There are 11 candidates, all crystals that contain sulfur. The goal is a refractive index of 3.265, with a tolerance of 0.040. Calculations use PBE+D3(BJ) in VASP 6.6.1, one crystal at a time.

Earlier calculations give the band gap of each candidate:

```
candidate	structure	band gap (eV)
BiSbS2I2	Pmn2_1	1.560
SiSeS	Ima2	2.004
MoSeS	P6_3mc	0.681
WMo3S8	Pmm2	0.774
MoS2	R3m	0.772
W3MoS8	R3m	0.875
HfSnS4	P-3m1	0.913
MoSeS	R3m	0.673
W2TeS3	Pmc2_1	0.758
BiSCl	Pnma	1.803
WS2	R3m	0.916
```

Earlier results cover crystals that contain sulfur. In these, the refractive index is mostly lower where the band gap is larger. The search uses this as a guide. Candidate one is WS2. Result: 3.433. The result is too high. Next is BiSbS2I2, with a larger band gap (1.560 eV). It gives 3.268. The result matches 3.265. This crystal is the answer.